Adjusting the thickness of a film with (110) faces to obtain a chosen electron affinity for NaCl (rock salt)

This study searches for the thickness of a film with (110) faces that brings the electron affinity of NaCl (rock salt) to 2.136 eV, to within 0.002 eV, using PBE calculations in GPAW with local orbitals. Only the settings 4, 6, 8 and 10 Å were available for the runs.

At 4 Å, the first calculation gives a value of 2.141 eV. The opening run sat at one end of the available settings, and the value it produced was too high. The remaining candidates all lie on one side, so 8 Å comes next. Its result is 2.131 eV. With the target enclosed by the runs at 4 Å and 8 Å, the next calculation is placed at 6 Å, where the result is 2.137 eV. Since this falls within the tolerance, the search is finished.